For V2CoNiSi2 (P-4m2), I searched for the share of Si replaced by Ge that gives a mean nearest-neighbour distance of 2.3399 Å within 0.0030 Å, using calculations with SevenNet-l3i5 in SevenNet. The settings available to me were 0, 25, 50, 75 and 100 %, and no others.

The first calculation was at 100 %, and the result was 2.3800 Å. Since I had started at one end of the range and the result was too high, I could only move in one direction. I chose 75 % next, and it gave 2.3608 Å.

A straight line through the last two runs reaches the target at about 48 %. The nearest setting I could use was 50 %, and it gave 2.3474 Å. From a linear estimate based on the last two runs, the target should be at about 36 %. I ran the closest available setting, 25 %, and got 2.3337 Å. My search ended without a suitable setting. The target of 2.3399 Å falls between the results of 25 % and 50 %, and since these are neighbours, there is nothing in between to try. The closest result is 2.3337 Å, for 25 %. Interpolating linearly, I would expect the target at about 36 %.